Target: a mean nearest-neighbour distance of 2.7736 Å for HfIr3 (Cu3Au type), with a tolerance of 0.0003 Å. We vary the biaxial strain in the (001) plane and calculate each case with PET-OMAD-S in UPET. Any run has to use one of -1.2, 0, +1.2 and +2.4 %. Settings in between are not available.

Run one, at 0 %: 2.7729 Å. We are too low at the moment. We know that stretching a crystal usually moves its atoms apart. That points to +1.2 %, which gives 2.7737 Å. This is close enough to 2.7736 Å, within the tolerance. The search ends after two runs.